At which biaxial strain in the (0001) plane does the mean nearest-neighbour distance of NiSe (NiAs type) come to 2.504 Å, give or take 0.002 Å? We answer this with PBE runs in SIESTA. The available settings are limited to -2, -1, 0, +1 and +2 %, and the answer must be sought among these.

At +1 % the first run comes out at 2.518 Å. The value so far is too high. Since stretching a crystal usually moves its atoms apart, the next run uses 0 %, which gives 2.505 Å. That is within the tolerance, so the search stops here after two runs.